Take AlN (wurtzite). We change its biaxial strain in the (0001) plane until the mean nearest-neighbour distance is 1.878 Å, within 0.002 Å. The calculations are PET-OMat-S, done in UPET 0.3.1. The catch is that runs exist for -2, -1, 0, +1 and +2 % and for nothing in between.

The search begins at 0 %, which gives 1.902 Å. The value came out too high. What we know is that stretching a crystal usually moves its atoms apart. So −1 % is the sensible next step. It gives 1.889 Å.

From a straight line through the last two runs, the target sits at roughly −1.8 %. Running at −2 %, the closest option, gives 1.878 Å. That result falls inside the tolerance. The search ends here, with three runs in total.